**Which of the crystals that contain tantalum has the wanted formation energy**

Which of 14 crystals that contain tantalum has a formation energy of -0.4621 eV/atom, within 0.1000 eV/atom? I calculated the formation energy for one candidate at a time, using PBE in GPAW.

Earlier calculations already give the volume per atom of every candidate. They are listed below.

| candidate | volume per atom (Å³) |
|---|---|
| Ta2Co (I4/mcm) | 15.61 |
| Ta4Si3Ge (Pmmm) | 16.17 |
| TiTa2Si4Ge2 (C222) | 15.11 |
| TiTaSiC (R3m) | 13.65 |
| LiTaO3 (R3c) | 10.91 |
| Ba2ZrTaO6 (Fm-3m) | 14.57 |
| HfTa3Si2Ge2 (Pm) | 16.58 |
| Ta3Nb3Ga4 (Amm2) | 16.93 |
| TaNbC2 (Cm) | 11.22 |
| TiTaRu2 (P4/mmm) | 15.27 |
| TiTaW2 (Cmm2) | 16.75 |
| TaRu3 (P6_3/mmc) | 14.79 |
| HfTaVC3 (P-3m1) | 10.95 |
| TaRe (Cmmm) | 16.38 |

The choice of candidates rests on earlier results for crystals that contain tantalum: those with a larger volume per atom mostly have a higher formation energy.

1. TiTaSiC comes first. The calculation gives -0.5894 eV/atom.
2. Below the target. Ba2ZrTaO6 has a larger volume per atom, 14.57 Å³, and gives -3.0690 eV/atom.
3. Against the rule of thumb, Ba2ZrTaO6 moved the value away from the target. The volume per atom evidently does not decide alone. I continued from there. Since the value is too low, the next choice is TiTaW2, whose volume per atom is larger at 16.75 Å³. The result is 0.0083 eV/atom.
4. A linear estimate through the last two results puts the volume per atom at about 16.42 Å³. The nearest remaining crystal, TaRe at 16.38 Å³, gives -0.1848 eV/atom.
5. A straight line through the last two results puts the target at a volume per atom of about 15.85 Å³. Of those left, Ta2Co comes nearest (15.61 Å³), and it gives -0.2551 eV/atom.
6. Since the value is too high, the next choice is TiTaRu2, whose volume per atom is smaller at 15.27 Å³. The result is -0.5235 eV/atom.

This is the crystal in question. The search is finished after six runs.